### A search over pressure for a given lattice parameter b in ZrWO5 (Pmm2)

The question is at which pressure the lattice parameter b of ZrWO5 (Pmm2) reaches 8.174 Å, to within 0.050 Å. We answer it by calculation with PBE in the unnamed plane-wave code. It is worth stating the constraint explicitly: the only settings available for runs are 0, 5, 10 and 20 GPa.

The first calculation is done at 10 GPa. It gives 7.439 Å. The value so far is too low. Since pressure usually shortens the lattice parameters, the next setting should lie on the side this indicates, and so we take 0 GPa, which gives 8.202 Å. This is within the tolerance, and the search is complete after two runs.